Calculations with PET-MAD-S 1.6 in UPET 0.3.1 show at which pressure the lattice parameter b of Pt2SiGe (Pm) comes to 3.58 Å, within 0.01 Å. The available settings are 0, 2, 4 and 6 GPa. No others can be used.

The search begins at 0 GPa, with a result of 3.61 Å.

The value so far is too high. It is known that pressure usually shortens the lattice parameters. The next run therefore used 4 GPa and gave 3.58 Å.

This is within the tolerance, and the search ends.